Determination of the pressure at which LiO (P6_3/mmc) attains a given c-axis lattice thermal conductivity at 300 K

Calculations with PET-MAD-S 1.6+D3(BJ) in UPET 0.3.1 are used to determine the pressure at which the c-axis lattice thermal conductivity at 300 K of LiO (P6_3/mmc) equals 9.7 W/(m K), within 0.2 W/(m K). Only a limited set of settings is available for the calculations, namely 0, 1.5, 3, 4.5 and 6 GPa.

At 0 GPa, the calculation yields 6.9 W/(m K). The first run was made at the extreme setting, and the value obtained is too low. Only settings on one side remain, so 1.5 GPa is taken next. It gives 7.8 W/(m K). A straight line through the last two runs reaches the target at about 4.7 GPa. The nearest available setting is 4.5 GPa, which gives 9.6 W/(m K). This is within the tolerance, and the search is ended.